Among 8 crystals that contain selenium, we look for one with a minimum direct gap of 0.4 eV within 0.1 eV, calculating candidates one at a time with PBEsol in Quantum ESPRESSO. Earlier calculations give the following values of formation energy for the candidates.

| candidate | structure | formation energy (eV/atom) |
|---|---|---|
| ZnSe | zinc blende | −0.665 |
| CdPb4Se5 | I-4m2 | −0.314 |
| KLiSe2 | P6_3/mmc | −0.830 |
| MgCdTeSe | Pmm2 | −0.722 |
| ZnBe3Se2S2 | R3m | −0.849 |
| Zn3Hg2SeS4 | Imm2 | −0.530 |
| Ge3TeSeS | I4mm | −0.162 |
| RbNaSe | half-Heusler | −0.960 |

Previous results for crystals that contain selenium link a higher formation energy mostly to a smaller minimum direct gap, and the choice is based on this.

We start with MgCdTeSe, whose minimum direct gap comes out as 1.1 eV.

Being too high, the result calls for a higher formation energy. Zn3Hg2SeS4, with −0.530 eV/atom, gives 0.4 eV.

Zn3Hg2SeS4 gives 0.4 eV, which meets the target of 0.4 eV after two runs.